# Locating a crystal with a given minimum direct gap among films with (100) faces

A minimum direct gap of 1.4 eV is wanted, within 0.1 eV. The candidates are 10 films with (100) faces. Each is calculated in turn, with r2SCAN+rVV10 in the unnamed code. For each candidate, mean nearest-neighbour distance has already been calculated. The results are given in the table.

| candidate | crystal structure | film | mean nearest-neighbour distance (Å) |
|---|---|---|---|
| InAgS2(100) | Pna2_1 | 10.5 Å | 2.44 |
| KLaTiO4(100) | P4/nmm | 7.6 Å | 2.09 |
| PbSe2(100) | I4/mcm | 12.8 Å | 2.61 |
| Ga3As2P(100) | I-4m2 | 4.0 Å | 2.34 |
| InTlS2(100) | I4/mcm | 11.6 Å | 2.69 |
| TiGeO4(100) | Cmmm | 12.8 Å | 1.85 |
| LaZnPO(100) | P4/nmm | 12.0 Å | 2.35 |
| HfTiO4(100) | C2/m | 5.1 Å | 1.94 |
| WO3(100) | P4/ncc | 7.9 Å | 1.76 |
| ZrTi3O8(100) | Cmmm | 9.9 Å | 1.89 |

It has been found for films with (100) faces that, where the mean nearest-neighbour distance is larger, the minimum direct gap is mostly smaller. This guides the search. The first candidate is TiGeO4(100). Its minimum direct gap comes out as 2.0 eV. Too high a value is found. Next comes KLaTiO4(100), whose mean nearest-neighbour distance is larger, at 2.09 Å. The result is 3.4 eV. The result for KLaTiO4(100) does not follow the rule of thumb. It is further from the target. More than the mean nearest-neighbour distance must matter. The search continues. Since the value exceeds the target, InTlS2(100) follows, with a larger mean nearest-neighbour distance of 2.69 Å. It yields 1.4 eV. This is the crystal that was looked for, and the search ends.